## Matching a target band gap in Sn3SeS5 (P3m1) by varying the biaxial strain in the (0001) plane

This search looks for the biaxial strain in the (0001) plane that brings the band gap of Sn3SeS5 (P3m1) to 0.680 eV, with a tolerance of 0.008 eV, using PBE+D3(BJ) calculations run in ABINIT 10.8.3. Only the settings -0.75, 0, +0.75 and +1.5 % were available for the runs.

At 0 %, the starting point, the result is 0.742 eV. The first value is too high. A run at +1.5 % is needed to establish the direction, and it gives 0.843 eV. Based on a linear estimate through the last two runs, the target should lie at about −0.92 %. At −0.75 %, the nearest available setting, the result is 0.675 eV. This is within the tolerance of the target, so the search ends here.